The goal is to find, among 13 crystals that contain lutetium, one with a formation energy of -2.4650 eV/atom ± 0.1000 eV/atom. Each candidate is calculated with PBEsol in SIESTA 5.4.2. The volume per atom of each candidate is known from earlier calculations:

| candidate | volume per atom (Å³) |
|---|---|
| LuTiSO6 (P312) | 10.9 |
| LuS (rock salt) | 18.8 |
| LuYSi2O7 (C2) | 12.7 |
| Lu2MgGa (Heusler) | 21.8 |
| LuYTl6 (P4/mmm) | 25.5 |
| LuYAu6 (R-3m) | 19.1 |
| LuMgNO (P4/mmm) | 11.8 |
| LuTe (rock salt) | 26.5 |
| LuAlO3 (Imma) | 10.0 |
| LuYAg6 (R-3m) | 19.2 |
| LuYO3 (P2_1/m) | 12.9 |
| Lu2SiGeO7 (Cm) | 13.0 |
| BaLu2Zr (P-6m2) | 29.7 |

Among crystals that contain lutetium, a larger volume per atom has mostly gone with a higher formation energy in earlier results. The search uses this to pick candidates. The first candidate is LuYAg6, with a formation energy of -0.2306 eV/atom. The result is above the target. We move to a smaller volume per atom and try LuTiSO6 (10.9 Å³), which gives -2.4210 eV/atom. This crystal meets the target of -2.4650 eV/atom within tolerance, so the search stops.